# Identification of a crystal with a given elastic constant C44 among crystals that contain aluminium

This section searches 9 crystals that contain aluminium for an elastic constant C44 of 22 GPa within 2 GPa, calculating one candidate at a time with PET-OMat-S+D3(BJ) in UPET. The formation energy of each candidate is known from earlier calculations and is listed in the following table.

| candidate | structure | formation energy (eV/atom) |
|---|---|---|
| AlGa2In3As6 | P3m1 | −0.215 |
| AlGa4InSb6 | R3 | −0.062 |
| Al2InSbAs2 | I-4m2 | −0.194 |
| Al2B2AsPN2 | P-6m2 | −0.310 |
| AlN | wurtzite | −1.557 |
| Al7Sb3As4 | R3m | −0.223 |
| Al4Ga2Sb4AsP | P3m1 | −0.155 |
| AlGa3In2N6 | P31m | −0.549 |
| Al4GaP5 | R3m | −0.544 |

In earlier results for crystals that contain aluminium, the formation energy and the elastic constant C44 mostly move in opposite directions, a higher formation energy corresponding to a lower elastic constant C44. This trend directs the search.

The first candidate is AlGa3In2N6, whose elastic constant C44 comes out as 76 GPa. This is too high, so a crystal with a higher formation energy is taken next: AlGa4InSb6, with a formation energy of −0.062 eV/atom. It gives 21 GPa. This crystal is therefore the one sought, and the search ends.